A target effective electron mass among crystals of space group P-43m that contain tellurium

Calculations with PBEsol in Quantum ESPRESSO 7.5 are run on 12 crystals of space group P-43m that contain tellurium in turn. The aim is an effective electron mass of 0.22 mₑ. The tolerance is 0.01 mₑ. For each candidate, the band gap is already known from earlier calculations. The table shows these values.

| candidate | band gap (eV) |
|---|---|
| Mg3BeTe4 | 2.373 |
| MgBe3Te4 | 1.934 |
| Zn3CdTe4 | 1.013 |
| MgZn3Te4 | 1.339 |
| Na3CaYTe4 | 2.165 |
| ZnCd3Te4 | 0.741 |
| Be4Te3Se | 1.760 |
| Cd4Te3Se | 0.476 |
| Cd4TeSe3 | 0.384 |
| Be4TeSe3 | 1.862 |
| Na2Cd3Te4 | 0.890 |
| MgCd3Te4 | 1.040 |

Among crystals of space group P-43m that contain tellurium, a larger band gap mostly goes with a larger effective electron mass. The search uses this to choose the next candidate.

The search starts with ZnCd3Te4. The result is 0.06 mₑ. Since the value is too low, the next crystal needs a larger band gap. MgZn3Te4 has a band gap of 1.339 eV. Its calculated value is 0.10 mₑ. This result is too low. The next candidate therefore has a larger band gap. It is Be4Te3Se, with a band gap of 1.760 eV. Its result is 0.35 mₑ. No crystal meeting the target of 0.22 mₑ was found. The search rule and the computed results narrow the band gap to the range from 1.339 eV to 1.760 eV. None of the candidates not yet computed lies within that range. The closest computed value was 0.10 mₑ, for MgZn3Te4.